# Adjusting strain along [0001] under uniaxial stress to reach a target volume per atom in Si3Ge3N8 (R3)

The aim is to find the strain along [0001] under uniaxial stress at which the volume per atom of Si3Ge3N8 (R3) reaches 10.525 Å³, within 0.009 Å³, using PET-OMAD-S calculations in UPET. At present, the calculations can be carried out at -1.5, -0.75, 0, +0.75 and +1.5 % only.

The search begins at 0 %, which gives 10.434 Å³. At present the value is too low. Physics tells us that stretching a crystal usually gives it more volume, so +0.75 % comes next. Its result is 10.481 Å³. Using a straight line through the two latest results gives about +1.45 %, and the run at +1.5 %, the nearest setting, gives 10.525 Å³. This lies within the tolerance, so the search ends here.